The target is a minimum direct gap of 5.587 eV for Li4I2O (single layer), with a tolerance of 0.005 eV. Runs with HSE06 in VASP are made at different values of the biaxial strain in its plane until it is met. The atomic positions and cell shapes had been optimised with PBEsol in advance. Calculations are available only at 0, +0.75, +1.5 and +2.25 %.

At 0 %, the first calculation gives 5.648 eV. The first run used an extreme setting, and its value was too high. Only settings on one side therefore remain. The next run uses +1.5 %. It gives 5.588 eV. With this value the target is reached within the tolerance. The search is complete.